### Setting the minimum direct gap of Zn4Si3GeN8 (P-4) through the biaxial strain in the (110) plane

We want to know at which biaxial strain in the (110) plane the minimum direct gap of Zn4Si3GeN8 (P-4) comes to 3.34 eV, give or take 0.01 eV. The calculations were done with r2SCAN in GPAW 26.7.0. I should say that runs are possible at -0.8, 0, +0.8 and +1.6 % and at nothing in between.

I started at 0 %, which gave 3.49 eV. That is too high, and from one run alone it isn't clear which way to go, so the second run was at +1.6 %. It gave 3.33 eV. That meets the target within the tolerance, so there was no need to go further. In all, the search used two runs. Interpolating between the runs, exactly 3.34 eV would be reached at about +1.500 %.